### Finding the right biaxial strain in the (0001) plane for the maximum zone-centre phonon frequency without LO shift of InN (wurtzite)

Our aim was to tune the biaxial strain in the (0001) plane until the maximum zone-centre phonon frequency without LO shift of InN (wurtzite) came within 1.0 cm⁻¹ of 578.5 cm⁻¹. All runs were done in Quantum ESPRESSO with PBEsol. The runs were limited to -2.25, -1.5, -0.75 and 0 %, so no other settings were available to us.

The run at 0 % comes out at 561.8 cm⁻¹. The value from the first run, at the extreme setting, was too low. With only one direction left to go, we moved on to -1.5 %. This run gave 578.2 cm⁻¹. This meets the target of 578.5 cm⁻¹ within the tolerance, which ends the search.